Selection by density of states near the Fermi level within a set of crystals of three elements

The aim was to find, among 11 crystals of three elements, a crystal whose density of states near the Fermi level equals 0.13 states/eV per atom to within 0.01 states/eV per atom. Each candidate was calculated in turn using LDA+U in VASP. The structures were not relaxed in this step but had already been optimised with PBEsol. The following table gives the known mean atomic mass of each candidate.

| candidate | structure | mean atomic mass (u) |
|---|---|---|
| InCuO2 | P3m1 | 53 |
| LiWO2 | R-3m | 56 |
| VAsF | Cmmm | 48 |
| Sr2CrO4 | I4/mmm | 42 |
| GaCuO2 | P3m1 | 41 |
| LiMoO2 | R-3m | 34 |
| GdYGe2 | Amm2 | 98 |
| VNF | Cmmm | 28 |
| Pd3TeO6 | R3 | 54 |
| LiTiO2 | R-3m | 22 |
| DyNiSb | half-Heusler | 114 |

The selection relied on a trend seen in earlier results for crystals of three elements, in which a higher mean atomic mass usually accompanies a higher density of states near the Fermi level.

VAsF was calculated first, with a density of states near the Fermi level of 0.36 states/eV per atom.

With the result above the target, the search moved to GaCuO2, whose mean atomic mass is lower at 41 u, and obtained 0.29 states/eV per atom.

The result lies above the target. The next candidate, LiMoO2, has a lower mean atomic mass (34 u) and gave 0.25 states/eV per atom.

To lower the value, a candidate with a lower mean atomic mass was selected. VNF, with 28 u, gave 0.13 states/eV per atom.

As the value lies within the tolerance, this is the crystal sought, found after four runs.